At which strain along [1-100] under uniaxial stress does the volume per atom of Al3SbAs2 (P3m1) come to 25.554 Å³, within 0.020 Å³? We determine this with SevenNet-l3i5 in SevenNet 0.13.0. Only the settings -1.5, -0.75, 0, +0.75 and +1.5 % are open to calculation.

A first calculation at 0 % gives 25.712 Å³. The value so far is too high. Since stretching a crystal usually gives it more volume, the next run moves to -1.5 %, which gives 25.543 Å³. The value falls within the tolerance, and the search concludes here. An interpolation between the runs places exactly 25.554 Å³ at about -1.402 %.